### Finding the share of Hg replaced by Cd that gives HgS (zinc blende) the wanted transverse speed of sound

For HgS (zinc blende), I'm looking for the share of Hg replaced by Cd that gives a transverse speed of sound of 1.788 km/s ± 0.060 km/s, using Stillinger-Weber in LAMMPS 22 Jul 2025. For this check, the available settings are 0, 25, 50, 75 and 100 %, so the answer has to come from one of those.

Starting at 75 % gives 2.576 km/s. The value is above the target, but one run says nothing about the slope. A second run at 25 % gives 2.008 km/s.

A straight line through the last two runs reaches the target at about 6 %. The nearest available setting is 0 %, which gives 1.775 km/s. This one is inside the tolerance, and the search ends with three runs.